## Finding the pressure that gives ReWS4 (P-6m2) a chosen volume per atom

This search uses rev-vdW-DF2 in VASP to find the pressure at which ReWS4 (P-6m2) reaches a volume per atom of 17.19 Å³ within 0.07 Å³. Keep in mind that the search is limited to the settings 0, 1.5, 3 and 4.5 GPa, because runs can only be carried out at these.

To start, we try 0 GPa, which gives 17.84 Å³. The result so far is too high. Since pressure lowers the volume per atom, the next setting should lie on the side that corrects this, so we ran 3 GPa, which gave 16.83 Å³.

From a linear estimate based on the last two runs, about 1.9 GPa should reach the target. The closest setting available is 1.5 GPa, giving 17.22 Å³. The value is within the tolerance, which completes the search after three runs.